### Finding the biaxial strain in the (0001) plane that gives MgZnSeS (P3m1) a chosen volume per atom

The task is to find the biaxial strain in the (0001) plane at which MgZnSeS (P3m1) has a volume per atom of 23.48 Å³, to within 0.06 Å³. The calculations use PBE in Quantum ESPRESSO. Only the following settings are available for runs: 0, +1, +2 and +3 %.

A first calculation at +3 % yields 24.23 Å³. Because stretching a crystal usually gives it more volume, a result that is too high points toward +1 %. Running at +1 %, we obtain 23.62 Å³. We moved in the right direction, but not far enough. The next run, at 0 %, gives 23.32 Å³. We are left with two neighbouring settings, 0 % and +1 %, whose results bracket the target of 23.48 Å³ without either falling within the tolerance. The closer result belongs to +1 %: 23.62 Å³. A straight line through both results meets the target at about +0.5 %.

The runs discussed so far are summarised below, in the sequence in which they were performed.

| strain (%) | volume per atom (Å³) |
|---|---|
| 3 | 24.23 |
| 1 | 23.62 |
| 0 | 23.32 |